**Which biaxial strain in the (001) plane gives Al2CoAg (P4/mmm) the wanted mean nearest-neighbour distance**

To find the biaxial strain in the (001) plane at which the mean nearest-neighbour distance of Al2CoAg (P4/mmm) is 2.537 Å, within 0.001 Å, I ran a series of calculations with PBEsol in VASP. Bear in mind that the calculations can be set up at -3.6, -2.4, -1.2 and 0 % and at no other settings.

The first setting was 0 %, with a result of 2.540 Å.

The value so far was too high, and since stretching a crystal usually moves its atoms apart, the next setting had to lie on the side that corrects this. I chose -1.2 %, which gave 2.537 Å. Since this lies within the tolerance, the search was complete after two runs.